### Adjusting share of P replaced by As to reach a target lattice parameter b in Ga2InP3 (Cm)

For Ga2InP3 (Cm), we look for the share of P replaced by As that gives a lattice parameter b of 4.173 Å within 0.009 Å. The lattice parameter b is calculated with SevenNet-l3i5, using SevenNet. The available settings are 0, 16.7, 50, 83.3 and 100 %. Values between them cannot be run.

The first setting tried is 50 %, which gives 4.077 Å. The value is below the target. With only one run we cannot tell which way to move, so we try 100 %. The result is 4.172 Å. The result meets the target of 4.173 Å within the tolerance. The search stops here.